The task is to find the pressure at which Th2BiN2 (I4/mmm) has a mean nearest-neighbour distance of 2.601 Å, allowing a deviation of 0.002 Å. To do so, we perform calculations with r2SCAN in the unnamed code. It should be kept in mind that runs are possible at 0, 1, 2 and 4 GPa and at no other settings.

The first run, at 4 GPa, gives 2.585 Å. The value so far is too low. We know that pressure usually brings the atoms closer together, so the next setting to try is 1 GPa. It gives 2.609 Å. A straight line through the last two results reaches the target at about 2.0 GPa. The nearest available setting is 2 GPa, which gives 2.601 Å. This is within the tolerance of the target, so the search ends here after three runs.

The table below lists all the runs described above, in the order in which they were carried out.

```
pressure (GPa)	mean nearest-neighbour distance (Å)
4	2.585
1	2.609
2	2.601
```